### A search among films with (11-20) faces for a prescribed electron affinity

Which of 11 films with (11-20) faces has an electron affinity of 3.705 eV, within 0.090 eV? The candidates are calculated one by one with PBE+D3(BJ) in GPAW 26.7.0. The crystal structures used here had previously been relaxed with PBEsol. Values of the band gap, known from earlier calculations, are tabulated below for all candidates.

\begin{tabular}{lrrr}
\hline
candidate & crystal structure & film & band gap (eV) \\
\hline
Mg3ZnS4(11-20) & P-6m2 & 10.6 Å & 2.195 \\
GaAlAs2(11-20) & R3m & 14.0 Å & 0.781 \\
InAgGe2O6(11-20) & R-3 & 10.4 Å & 1.260 \\
Cd2SeS(11-20) & R3m & 8.4 Å & 1.624 \\
SrCaO2(11-20) & P-6m2 & 6.8 Å & 0.950 \\
SnC(11-20) & wurtzite & 10.7 Å, H-capped & 2.089 \\
ZnHgSe2(11-20) & P3m1 & 8.3 Å & 1.311 \\
AlGaSbP(11-20) & P3m1 & 6.1 Å & 0.434 \\
BiP(11-20) & R3m & 10.2 Å & 0.331 \\
NaBiS2(11-20) & R-3m & 8.0 Å & 1.830 \\
GaIn2AsN2(11-20) & P3m1 & 7.2 Å & 0.296 \\
\hline
\end{tabular}

For films with (11-20) faces, earlier results indicate that the electron affinity is mostly smaller where the band gap is larger. The choice of the next candidate follows this.

The first crystal calculated is NaBiS2(11-20), with the result 2.959 eV.

With the value too low, ZnHgSe2(11-20) is chosen next for its smaller band gap of 1.311 eV. Its result is 4.306 eV.

A straight line through the last two results puts the target at a band gap of about 1.543 eV. Cd2SeS(11-20) comes nearest among those left, at 1.624 eV. It gives 4.235 eV.

After three runs, no crystal satisfying the criterion has been found. The results obtained and the rule that directed the search indicate a band gap in the range from 1.624 eV to 1.830 eV for the wanted crystal. No candidate that has not yet been tried lies in this range. The nearest value recorded is 4.235 eV, for Cd2SeS(11-20).